I searched 8 crystals that contain molybdenum for a Fermi velocity of 7.177 ×10⁵ m/s, allowing 0.100 ×10⁵ m/s either way, calculating one candidate at a time with WC in Elk 10.4.9. I took the crystal structures as relaxed with PBE and did not relax them again. Here are the candidates with their mean atomic mass, which I had before the search.

```
candidate        mean atomic mass (u)
TiMoSi2 (P-6m2)                  50.0
W3Mo (P2/m)                     161.9
MoN (NiAs type)                  55.0
MoP (WC type)                    63.5
MoC (WC type)                    54.0
WMo (Cmmm)                      139.9
WMoN2 (P-3m1)                    77.0
MoC (rock salt)                  54.0
```

In my earlier results for crystals that contain molybdenum, those with a higher mean atomic mass mostly also have a higher Fermi velocity. I used this to guide the choice, but only within crystals that contain molybdenum.

First I calculated TiMoSi2 and got 3.956 ×10⁵ m/s. To bring the value up, I turned to a crystal with a higher mean atomic mass. That was W3Mo, at 161.9 u, which gave 7.392 ×10⁵ m/s. That is too high, so I moved to a crystal with a lower mean atomic mass: WMoN2, at 77.0 u. It gave 7.222 ×10⁵ m/s. That matches the target of 7.177 ×10⁵ m/s within the tolerance, which makes this crystal the one sought. The search took three runs.